For Ga3InSe4 (P3m1), the biaxial strain in the (0001) plane is sought at which the strain normal to the plane equals -0.69 % to within 0.10 %. The runs use PBE+D3(BJ) in GPAW 26.7.0. Calculations can be done at -2, -1, +1 and +2 % and at no other setting.

A first calculation at -1 % yields 0.64 %. It is known that a crystal that is stretched in a plane usually gets thinner across it. With the current value too high, the search continues at +2 %, which yields -1.38 %. By a linear estimate from the last two runs, the target lies at about +1.0 %. The next run is at +1 %, the nearest available setting, and gives -0.68 %. This is within the tolerance, and the search ends.